In this exercise we look for the biaxial strain in the (11-20) plane at which TiMo3 (R-3m) has an in-plane stress of -5.752 GPa, within 1.000 GPa. The calculations are done with r2SCAN in VASP 6.6.1. We are restricted to the settings -3, -1.5, +1.5 and +3 %, and no other runs can be performed.

Starting at +3 %, we find 8.737 GPa. At this stage the value is too high. It is known that more stretching needs more tensile stress, and so the setting -1.5 % should bring the value closer to the target. The run gives -5.348 GPa. This is within the tolerance of the target, so the search ends here.